## Finding the share of Te replaced by S that gives ZnCd2Te3 (C2) a target mean nearest-neighbour distance

Question: at which share of Te replaced by S does the mean nearest-neighbour distance of ZnCd2Te3 (C2) reach 2.43 Å, within 0.01 Å? Calculations with PBEsol in the unnamed plane-wave code answer it. Runs are possible only at 0, 16.7, 50, 83.3 and 100 %.

The search starts at 100 %, which gives 2.40 Å. The opening run took the outermost setting and fell short of the target. This leaves a single direction open. Moving to 83.3 % gives 2.43 Å. The result is within tolerance, which ends the search after two runs.